### Finding the pressure that gives MgZnAl4O8 (F-43m) the wanted lattice parameter a

The question was which pressure brings the lattice parameter a of MgZnAl4O8 (F-43m) to 7.9561 Å, give or take 0.0100 Å. I answered it with rigid-ion Morse runs in LAMMPS 22 Jul 2025. We can only run it at 0, 5, 10 and 20 GPa.

I began with a run at 0 GPa. It came out at 8.0616 Å.

So far the value is too high. Since pressure usually shortens the lattice parameters, the next setting should be 10 GPa. It gives 7.9512 Å. This lies within the tolerance of the target. The search took two runs.